The maximum zone-centre phonon frequency without LO shift of TiSi (Cmmm) depends on the biaxial strain in the (001) plane. The setting at which it reaches 357 cm⁻¹, within 1 cm⁻¹, is located here by calculations with r2SCAN in the unnamed code. It should be understood that results can be obtained solely at -1.5, 0, +1.5 and +3 %.

Starting at 0 %, one obtains 366 cm⁻¹.

As the result is too high and its dependence on the setting is not yet known, a second run is carried out at +3 %. The value obtained is 357 cm⁻¹.

It agrees with the target of 357 cm⁻¹ within the tolerance, which concludes the search.